The lattice parameter a of InSbSe (Pm) is to be brought to 6.6896 Å, within 0.0100 Å, by adjusting the share of Se replaced by S. All runs use HSE06+D3 in VASP. Calculations are available only at the following settings: 0, 25, 50, 75 and 100 %.

A first calculation is made at 75 %, with the result 6.6221 Å. Being too low, the result calls for a second run to establish the direction. At 25 %, the value is 6.7675 Å. A linear estimate from the last two results places the target near 52 %. At 50 %, the closest setting available, the value is 6.6883 Å. This lies within the tolerance, and the search ends here.